Calculations with PBE+D3(BJ) in the unnamed code are carried out at several values of the pressure until the width of the top valence band of HfS2 (CdI2 type) lies within 0.04 eV of 2.29 eV. Runs can be performed only at -1, 0, 0.3, 0.7, 1.5, 3, 5 and 7.5 GPa.

The search begins at 0 GPa, which gives 2.10 eV.

Since the result is too low and its trend with the setting is not yet known, a further run follows at 0.7 GPa, with 2.20 eV.

Linear estimation from the last two runs suggests 1.33 GPa. Taking the nearest available setting, 1.5 GPa, one obtains 2.29 eV.

That result lies within the tolerance, and the search is complete.